There are 15 candidates, all crystals that contain silicon. The goal is a transverse speed of sound of 3.00 km/s, with a tolerance of 0.09 km/s. Calculations use SevenNet-l3i5 in SevenNet, one crystal at a time. The mean nearest-neighbour distance of every candidate is known from earlier calculations. It is listed below.

| candidate | mean nearest-neighbour distance (Å) |
|---|---|
| ZrHfSiN3 (P3m1) | 2.09 |
| Hf2SiGeO8 (Cmmm) | 1.88 |
| ZrSi2SnO8 (I-4m2) | 1.73 |
| SiCO4 (F-43m) | 1.41 |
| Pd2SiGe (Pmn2_1) | 2.51 |
| ZnSi2O5 (Cmcm) | 1.74 |
| TiMoSi2 (Pmn2_1) | 2.51 |
| SiGe2SnO8 (Pmmm) | 1.89 |
| Ni5SiAs (P4/mmm) | 2.41 |
| In4Si2GeSnO14 (Cm) | 1.81 |
| SiGe2Sn3N8 (C2) | 1.86 |
| Si7PbC8 (P3m1) | 1.92 |
| TaW3Si6Ge2 (C2/m) | 2.65 |
| Co2NiPd3Si3 (Pm) | 2.31 |
| SiGeP2O (P2_1) | 1.93 |

Earlier results for crystals that contain silicon show a trend. Those with a larger mean nearest-neighbour distance mostly have a lower transverse speed of sound. This guides the choice.

The opening candidate, TiMoSi2, yields 3.32 km/s. That is too high. The next candidate has a larger mean nearest-neighbour distance: TaW3Si6Ge2, at 2.65 Å. It gives 3.01 km/s. This is the crystal sought. The search ends after two runs.